Calculations with r2SCAN in VASP, done for one candidate at a time, are used to find which of 13 crystals that contain oxygen has an effective electron mass of 0.41 mₑ, within 0.02 mₑ. All calculations use structures relaxed beforehand with PBEsol.

Earlier calculations give the following values of minimum direct gap for the candidates.

```
candidate	minimum direct gap (eV)
LaSb3O9 (C222_1)	2.162
CaZrTiPbO6 (P4mm)	3.073
Ba3ZrTi2O9 (P-3m1)	2.767
KLaHf2O6 (Pmm2)	4.364
SnSiO4 (Pmn2_1)	2.731
ZrGeO4 (P-4m2)	1.595
CaCO3 (R-3c)	5.800
La2YAlO6 (Amm2)	3.610
Ca4SbPO (I4mm)	1.643
CaPbSb4O12 (P-31m)	3.260
SnSiO4 (I4_1/amd)	3.052
KCuH2O2 (Pm)	1.062
Ba2TiPbO6 (P4mm)	1.928
```

Guiding the choice is a trend seen in earlier results for crystals that contain oxygen: a larger minimum direct gap mostly goes with a larger effective electron mass.

Starting with CaZrTiPbO6, the calculation gives 0.84 mₑ.

Since the result is too high, the next candidate has a smaller minimum direct gap. Ba2TiPbO6, with 1.928 eV, gives 0.42 mₑ.

Since the result falls within the tolerance of the target, this crystal is the answer and the search ends.